Problem: find the pressure for which the density of InAlN2 (Pmn2_1) is 5.528 g/cm³, within 0.010 g/cm³. Method: calculations with MACE-MPA-0, carried out in MACE 0.3.16. The available settings are 0, 1.5, 3, 4.5 and 6 GPa, and no other values can be run.

The first run, at 1.5 GPa, gives 5.471 g/cm³. It is known that pressure raises the density. Since the value so far is too low, this points the search toward 3 GPa, and that setting gives 5.527 g/cm³. That result is close enough to 5.528 g/cm³, and the search stops after two runs.